We seek the biaxial strain in the (001) plane at which RbFeF4 (P4/mmm) has a mean nearest-neighbour distance of 2.100 Å. A deviation of 0.001 Å is accepted. The mean nearest-neighbour distance is calculated with r2SCAN, using the unnamed code. Calculations are available only at the following settings: 0, +1, +2 and +3 %.

The first run, at 0 %, gives 2.098 Å.

The current value is too low. We recall that stretching a crystal usually moves its atoms apart. This points to +1 % as the next setting, and the calculation gives 2.104 Å.

Neither 0 % nor +1 % gives a result within the tolerance, although the target of 2.100 Å lies between them. No other setting lies in between. The closest result is 2.098 Å, from 0 %. A straight line between the two points meets the target near +0.3 %.